Setting the minimum direct gap of Si4SnC5 (P3m1) by varying the strain along [1-100] under uniaxial stress

At which strain along [1-100] under uniaxial stress does the minimum direct gap of Si4SnC5 (P3m1) come to 2.365 eV, within 0.010 eV? This question is answered here with optB88-vdW calculations in VASP 6.6.1. All calculations were done on structures that had previously been relaxed with PBE. Only the settings -3, -2, -1 and 0 % were available for the runs.

The first run, at 0 %, gives 2.416 eV.

Run one used an end setting and came out too high. That leaves settings on one side only. Next is −1 %, which gives 2.369 eV. This is close enough to the target of 2.365 eV, so the search ended after two runs.